Identification of a crystal of prescribed maximum gap near the Fermi level among gold-doped crystals

Among 9 gold-doped crystals, the one with a maximum gap near the Fermi level of 0.524 eV, within 0.060 eV, was sought. The maximum gap near the Fermi level was calculated for one candidate at a time with r2SCAN+D3(BJ) in the unnamed plane-wave code.

The candidates are listed below together with their change in volume per atom, as determined in earlier calculations.

```
candidate  crystal structure                      defect  change in volume (%)
HgO                     Pnma  Au-doped, cell of 32 atoms                  -1.3
MgGeO3                   R-3  Au-doped, cell of 40 atoms                   2.7
CuSbS2                  Pnma  Au-doped, cell of 32 atoms                   1.4
GaSe                   P-6m2  Au-doped, cell of 32 atoms                  -0.5
ZnO                 wurtzite  Au-doped, cell of 36 atoms                   1.5
Sb2Te3                  R-3m  Au-doped, cell of 35 atoms                  -2.5
ZnGa2S4                P-42m  Au-doped, cell of 28 atoms                   1.4
GaN                 wurtzite  Au-doped, cell of 36 atoms                   1.9
SiC                 wurtzite  Au-doped, cell of 72 atoms                   1.3
```

For gold-doped crystals, earlier results indicate that the maximum gap near the Fermi level is mostly larger where the change in volume per atom is larger. This was taken into account when the candidates were chosen.

First, Au-doped SiC was calculated, yielding a maximum gap near the Fermi level of 1.153 eV. Too high a result led to the choice of a crystal with a smaller change in volume per atom, namely Au-doped GaSe (-0.5 %), which yielded 0.729 eV. According to a linear estimate, a change in volume per atom of about -1.4 % is required. The nearest candidate left is Au-doped HgO, at -1.3 %, which gave 0.511 eV. This crystal was therefore identified as the one sought, after three runs.